**The mean nearest-neighbour distance of BaSeO4 (F-43m) as a function of pressure**

At which pressure does the mean nearest-neighbour distance of BaSeO4 (F-43m) reach 1.9269 Å, within 0.0020 Å? This is answered here by calculations with PET-OMat-S in UPET 0.3.1. For reference, the available settings are 0, 2.5, 5, 7.5 and 10 GPa, and no others.

The search starts at 2.5 GPa, with a result of 1.9114 Å.

A value that is too low calls for a change of setting, and pressure usually brings the atoms closer together. The next choice is 0 GPa, with a result of 1.9274 Å. This lies within the tolerance, so the search ends after two runs.